In this example we wanted to know at which biaxial strain in the (100) plane the Fermi velocity of Co2CuRu (Cm) reached 2.61 ×10⁵ m/s, within 0.02 ×10⁵ m/s. We answered this with PBE calculations in Quantum ESPRESSO. We restricted ourselves to -3, -1.5, 0, +1.5 and +3 %, because no calculations could be carried out at any other setting.

We began with a run at 0 %, which gave 2.50 ×10⁵ m/s. The result was too low. With only one point we could not know which way to go, so a second run at +3 % followed. It gave 2.25 ×10⁵ m/s.

A linear estimate from the last two runs put the target near −1.3 %. We used −1.5 %, the closest setting we could take, and obtained 2.61 ×10⁵ m/s. This met the target of 2.61 ×10⁵ m/s within the tolerance, so we stopped.